**Searching crystals that contain boron for a target formation energy**

For 8 crystals that contain boron, the question is which one has a formation energy of -1.3300 eV/atom, give or take 0.0400 eV/atom. The formation energy of each candidate is calculated in turn with r2SCAN in VASP.

From earlier calculations, the candidates have the following values of the mean nearest-neighbour distance.

```
candidate    structure  mean nearest-neighbour distance (Å)
ThB12            Fm-3m                               1.8312
W2B             I4/mcm                               2.3840
AlGaBN3           P3m1                               1.7334
B7Sb3P4            R3m                               2.0260
Ga2BP3           I-4m2                               2.1995
Ga3BAs4           P3m1                               2.3111
Sc3Al3B2N8          Pm                               1.7846
In4B2Sb3As3         C2                               2.3542
```

The choice of candidates follows a pattern seen in earlier results for crystals that contain boron: a larger mean nearest-neighbour distance mostly comes with a higher formation energy.

The search begins with Ga2BP3, which gives -0.3065 eV/atom.

With the result too high, Sc3Al3B2N8 follows, having a smaller mean nearest-neighbour distance of 1.7846 Å. It gives -1.3454 eV/atom.

This crystal is the one that was looked for, found after two runs.